Which of the films with (11-20) faces has the required ionisation energy

Among 10 films with (11-20) faces, we seek one whose ionisation energy is 5.77 eV, to within 0.03 eV. Each candidate is calculated in turn with SCAN, using GPAW 26.7.0. The structures on which these results rest had been relaxed with r2SCAN beforehand. Earlier work has established the band gap of all candidates. The values are as follows.

| candidate | crystal structure | film | band gap (eV) |
|---|---|---|---|
| CdHgTeS(11-20) | P3m1 | 4.4 Å | 2.024 |
| Cd2PCl(11-20) | P3m1 | 6.4 Å | 1.417 |
| Al3AsPN(11-20) | P3m1 | 7.3 Å | 1.688 |
| Si5Sn(11-20) | P3m1 | 7.9 Å, H-capped | 1.422 |
| HgCdTe2(11-20) | P3m1 | 11.5 Å | 1.060 |
| AlGeP(11-20) | P3m1 | 9.8 Å | 0.548 |
| AlGaBAs3(11-20) | P3m1 | 9.6 Å | 0.854 |
| Al2GaAsP2(11-20) | P3m1 | 3.9 Å | 2.381 |
| Al2GaAs3(11-20) | P3m1 | 10.1 Å | 1.078 |
| GeC5(11-20) | P3m1 | 8.3 Å | 0.637 |

The choice is guided by a tendency seen in earlier results for films with (11-20) faces: a larger band gap mostly goes with a higher ionisation energy. For Si5Sn(11-20), the first candidate, the ionisation energy is found to be 4.87 eV. This is too low, so a crystal with a larger band gap is taken next: CdHgTeS(11-20), with a band gap of 2.024 eV. It gives 5.78 eV. This crystal is therefore the one sought, and the search ends here.